The question addressed here is which of 14 crystals of space group Pm reaches an effective electron mass of 0.211 mₑ, allowing a deviation of 0.020 mₑ. Candidates were calculated singly with r2SCAN in GPAW. The table below gives, for each candidate, the band gap obtained in earlier calculations.

| candidate | band gap (eV) |
|---|---|
| NaAgH2S2 | 2.068 |
| Bi4SeS3I4 | 2.028 |
| YSc4In3N8 | 1.373 |
| Cd5TeSe3S | 0.676 |
| Si5SnN8 | 3.596 |
| CsNaGe2Br6 | 3.342 |
| ZnPb3SeS3 | 1.175 |
| Al4In2As5P | 1.653 |
| Mg2ZnCdO4 | 1.628 |
| HfTi2SiO8 | 2.169 |
| AlIn7N8 | 0.336 |
| Sc4AlIn3N8 | 1.562 |
| Si4GePbN8 | 2.043 |
| MgZn6CdO8 | 1.157 |

For crystals of space group Pm, earlier results indicate that the effective electron mass is mostly larger where the band gap is larger. The choice of candidates follows this tendency. For AlIn7N8, the first candidate, the calculated effective electron mass is 0.052 mₑ. The value lies below the target. Cd5TeSe3S, whose band gap is larger at 0.676 eV, is therefore calculated next and gives 0.097 mₑ. The last two results define a straight line. It reaches the target at a band gap of about 1.537 eV. Among those left, Sc4AlIn3N8 is closest, at 1.562 eV, and gives 0.466 mₑ. Linear estimate from the last two points: target at a band gap of about 0.950 eV. Closest remaining candidate: MgZn6CdO8, at 1.157 eV. Result: 0.206 mₑ. Since the value is within the tolerance, this crystal is identified as the one sought, and no further candidates need to be examined.